# Share of Cu replaced by Ag and the density of ScHfCu2 (P4/mmm)

At which share of Cu replaced by Ag does the density of ScHfCu2 (P4/mmm) reach 9.36 g/cm³, within 0.04 g/cm³? PBEsol calculations in the unnamed plane-wave code answer this. The entries for this crystal cover 0, 25, 75 and 100 % and no other settings.

At 100 %, the starting point, the result is 9.54 g/cm³.

Because the first run, at the end of the range, gave too high a value, all remaining candidates lie on one side. The next is 75 %, with a result of 9.36 g/cm³.

This value is close enough to 9.36 g/cm³, so no further runs are needed. Total: two runs.